Finding the pressure that gives InSb (zinc blende) a target mean nearest-neighbour distance

To find the pressure that brings the mean nearest-neighbour distance of InSb (zinc blende) to 2.818 Å (within 0.003 Å), I ran a series of r2SCAN calculations in VASP. Runs are only possible at 0, 1, 2 and 3 GPa, so I'll stick to those.

My first run was at 0 GPa, which gives 2.840 Å. The current value is too high. I went to 2 GPa because pressure usually brings the atoms closer together, and that run returned 2.800 Å. A straight line through the last two runs reaches the target at about 1.1 GPa. The nearest setting I can use is 1 GPa, which gives 2.818 Å. That falls inside the tolerance, and the search took three runs in total.

If it helps, all the runs mentioned above are collected below, oldest first.

```
pressure (GPa),mean nearest-neighbour distance (Å)
0,2.840
2,2.800
1,2.818
```